Calculations with PET-OMat-S in UPET are used to find the pressure at which SrCaZrHfO6 (F-43m) has a lattice parameter a of 8.229 Å, within 0.009 Å. Calculations can be carried out at 0, 3, 6 and 12 GPa and at no other settings.

The initial calculation is performed at 0 GPa and yields 8.275 Å. Because pressure usually shortens the lattice parameters, and the value so far is too high, the search was moved to 3 GPa. A value of 8.225 Å was found. With this, 8.229 Å is reached within the tolerance, and no further setting is tried.